Question: at which strain along [100] under uniaxial stress does the transverse strain of Zn2Pb4Te5Se (Pm) reach -0.103 %, within 0.020 %? Answered by calculations with PET-OMat-S in UPET. Runs can be made only at -1, -0.5, +0.5 and +1 %.

At -1 %, the first run gives 0.244 %. Result so far: too high. Known relation: a crystal that is stretched in one direction usually shrinks across it. Next setting accordingly: -0.5 %. Value: 0.133 %. Estimate (straight line, last two runs): +0.56 %. Available setting closest to it: +0.5 %, with -0.114 %. That meets the target of -0.103 % within the tolerance, so no further run is needed.